Setting the volume per atom of Ba2CaOsO6 (Fm-3m) by variation of pressure

Calculations with PET-OMat-S, performed in UPET 0.3.1, were used to establish at which pressure the volume per atom of Ba2CaOsO6 (Fm-3m) came to 13.87 Å³ within a tolerance of 0.06 Å³. Only the settings 0, 3, 6 and 12 GPa were accessible to the calculations.

Starting at 0 GPa, the calculation gave a value of 15.12 Å³. The current value was too high, and because pressure lowers the volume per atom, the search turned to the side this implied. At 3 GPa the result was 14.74 Å³. A straight line through the last two results reached the target at about 9.9 GPa. The nearest available setting was 12 GPa, which gave 13.86 Å³. This value satisfied the tolerance set for the target, and the search finished after three runs in total.